### A crystal with the wanted band gap among crystals of space group I4_1/amd

We go through 9 crystals of space group I4_1/amd one at a time, computing the band gap with RPBE in SIESTA, until one lands within 0.2 eV of 2.2 eV.

The volumes per atom of the candidates come from earlier calculations and are listed below.

```
candidate	volume per atom (Å³)
ZrO2	14.905
NaLuO2	13.687
SiO2	8.998
TiAl	16.753
NbAl	17.182
ZrSiO4	11.374
ScAlN2	10.302
NaYO2	14.374
SrSi2	23.819
```

The choice follows a trend from earlier results: in crystals of space group I4_1/amd, the volume per atom and band gap mostly move in opposite directions, so a larger volume per atom points to a smaller band gap.

1. First candidate: ZrSiO4. Its band gap comes out at 4.4 eV.
2. We need a lower value and turn to ZrO2, with a larger volume per atom of 14.905 Å³. It returns 3.8 eV.
3. That is too high, so we move to a crystal with a larger volume per atom: NbAl, at 17.182 Å³. It gives 0.0 eV.
4. We fit a straight line to the last two results and find a volume per atom of about 15.864 Å³. Among the rest, TiAl (16.753 Å³) is nearest. It gives 0.0 eV.

The search ends with no match after four runs. Judging by the results and the guiding rule, the wanted volume per atom lies between 14.905 Å³ and 16.753 Å³, but the untried candidates offer nothing there. The best result remains 3.8 eV for ZrO2.